The net spin moment per atom across crystals that contain iron: locating a target value

Which of 10 crystals that contain iron has a net spin moment per atom of 1.265 μB (tolerance 0.050 μB)? Candidates are evaluated sequentially with PBE in VASP 6.6.1. Previously calculated mean nearest-neighbour distances for all candidates are as follows.

| candidate | mean nearest-neighbour distance (Å) |
|---|---|
| Mn2CdFe4Pb (R-3m) | 2.6259 |
| Fe5NiO8 (F-43m) | 1.9336 |
| Fe2Ni8PdPt (Pm) | 2.4763 |
| NaFeO2 (C2/m) | 2.1268 |
| Sc2Fe3Ru3C2 (P-4m2) | 2.1277 |
| LiFeAs2O7 (C2) | 1.7680 |
| ScFeAu2O4 (C2/m) | 2.0641 |
| MnFeAs (P4/nmm) | 2.4002 |
| MnFeNi5Pd (Amm2) | 2.5002 |
| TaFe3 (Fm-3m) | 2.5523 |

Among crystals that contain iron, previous calculations indicate that those with a larger mean nearest-neighbour distance mostly have a larger net spin moment per atom, which is used to select the next candidate. For ScFeAu2O4, the first candidate, the calculated net spin moment per atom is 0.000 μB. The value falls short of the target. Mn2CdFe4Pb, whose mean nearest-neighbour distance is larger at 2.6259 Å, is calculated next. It gives 1.848 μB. Assuming a straight line through the last two results, the target lies at a mean nearest-neighbour distance of about 2.4487 Å. Fe2Ni8PdPt (2.4763 Å) is closest and yields 0.950 μB. A linear estimate in mean nearest-neighbour distance gives about 2.5288 Å. The best match left is TaFe3 (2.5523 Å), with 1.257 μB. The crystal therefore matches the target of 1.265 μB within tolerance, after four runs.